### Which of the crystals that contain titanium has the wanted density of states near the Fermi level

Among 10 crystals that contain titanium, we look for a density of states near the Fermi level of 0.89 states/eV per atom, within 0.03 states/eV per atom. Calculations with PBEsol in Quantum ESPRESSO test the candidates one after another. We already have the mean atomic mass for all candidates:

```json
[
  {"candidate": "Ti3WC4 (Pm-3m)", "mean atomic mass (u)": 47},
  {"candidate": "HfTiV2Si4 (Pm)", "mean atomic mass (u)": 55},
  {"candidate": "TiMnSb (P6_3/mmc)", "mean atomic mass (u)": 75},
  {"candidate": "ZrTi2NbN4 (P2/m)", "mean atomic mass (u)": 42},
  {"candidate": "Ti2GaRh (Pmmm)", "mean atomic mass (u)": 67},
  {"candidate": "Ti3IrSi4 (Pm)", "mean atomic mass (u)": 56},
  {"candidate": "TiTaCu2 (Pmmm)", "mean atomic mass (u)": 89},
  {"candidate": "HfTi2MoN4 (P4/mmm)", "mean atomic mass (u)": 53},
  {"candidate": "TiWN (P4/nmm)", "mean atomic mass (u)": 82},
  {"candidate": "BaSrTiNbO6 (P4mm)", "mean atomic mass (u)": 46}
]
```

Among crystals that contain titanium, a higher mean atomic mass mostly goes with a higher density of states near the Fermi level. Earlier results show this. We use it to pick the next candidate.

The search begins with BaSrTiNbO6. It gives 0.20 states/eV per atom. The value is below the target. Next is TiWN, with a higher mean atomic mass of 82 u. It gives 0.80 states/eV per atom. A straight line through the last two results puts the target at a mean atomic mass of about 87 u. Of those left, TiTaCu2 comes nearest, at 89 u. It gives 0.93 states/eV per atom. The search ends here without a match. From the results so far and the rule behind the search, the wanted crystal should have a mean atomic mass between 82 u and 89 u. None of the untried candidates falls in that range. The closest result came from TiTaCu2, at 0.93 states/eV per atom.